Using PBE in CP2K, we look for the biaxial strain in the (001) plane that brings the volume per atom of ZnS (zinc blende) to 19.955 Å³, within 0.040 Å³. The runs are restricted to -1.5, 0, +1.5 and +3 %. No other settings can be used.

We start at +3 %, which gives 20.713 Å³. The current value is too high. It is known that stretching a crystal usually gives it more volume, so +1.5 % is the sensible next step. The run at +1.5 % gives 20.490 Å³. A straight line through the last two runs reaches the target at about -2.1 %. The nearest available setting is -1.5 %, which gives 19.982 Å³. This meets the target of 19.955 Å³ within the tolerance, so no further runs are needed.